Data for MgGeN2 (P3m1): density against biaxial strain in the (0001) plane

Sought: the biaxial strain in the (0001) plane that gives MgGeN2 (P3m1) a density of 4.40 g/cm³, within 0.01 g/cm³. All runs were made with MACE-MPA-0+D3(BJ) in MACE 0.3.16. No settings other than -2.25, -1.5, -0.75 and 0 % were considered in the calculations.

The search is started at 0 %, where 4.26 g/cm³ is obtained. The next run used -1.5 %, which gave 4.35 g/cm³. This setting was chosen on the side indicated by physics, since stretching a crystal usually lowers its density and the preceding value was too low. The target is estimated at about -2.33 % by a straight line through the two latest runs. The nearest setting that can be used is -2.25 %, and it gives 4.40 g/cm³. The deviation from the target is within the tolerance. The search was therefore closed.